For NiAs (NiAs type), the biaxial strain in the (10-10) plane is varied until the maximum zone-centre phonon frequency without LO shift comes to 298.0 cm⁻¹ within 2.0 cm⁻¹, with each run calculated by PBE in CP2K. The available settings are -1, 0, +1 and +2 %, and runs at settings in between are not possible.

Starting at 0 %, the calculation gives 283.2 cm⁻¹.

That is too low, and one run does not show which way to go, so a second run follows at −1 %. It gives 296.8 cm⁻¹. This lies within the tolerance, so the search ends here.